### Which of the crystals of four elements had the band gap we wanted

Among 12 crystals of four elements, we looked for a crystal whose band gap came to 2.3 eV, to within 0.2 eV, running AM05 in VASP for one candidate at a time. We did not relax the structures in these runs. That had been done beforehand with r2SCAN.

What we knew going in was the mean atomic mass of each candidate, shown below.

```
candidate    structure  mean atomic mass (u)
Ba2ZrSnO6       P4/mmm                 58.06
Ti2Al6CuPt3       Cmmm                 75.53
LuYCl5F           I4mm                 57.52
Zr3TiSi4Ge4       C222                 60.37
GaInAsN         Pmc2_1                 68.37
Zn2Si2As3P          C2                 55.33
Zr2HfTiO8         P2/m                 44.73
ZnCd5Te4Se2       P3m1                107.98
NaLaZr2O6       P4/mmm                 44.03
ZrHf2SnS8        I-42m                 68.62
LaLuAl2O6        I-42m                 46.38
HfVSiC             R3m                 67.38
```

For crystals of four elements, earlier results suggested that when the mean atomic mass was higher, the band gap was mostly smaller. That steered the choice. Our first calculation was for LuYCl5F and gave a band gap of 3.9 eV. With the result above the target, we chose Ti2Al6CuPt3, which had a higher mean atomic mass at 75.53 u, and got 0.0 eV. We drew a straight line through the last two points, which hit the target at a mean atomic mass of about 64.91 u. The closest remaining candidate was HfVSiC (67.38 u), and it came out at 0.0 eV. The value was too low. Next came Ba2ZrSnO6, a crystal with a lower mean atomic mass (58.06 u), and it gave 2.3 eV. So this crystal was the one, and the search ended.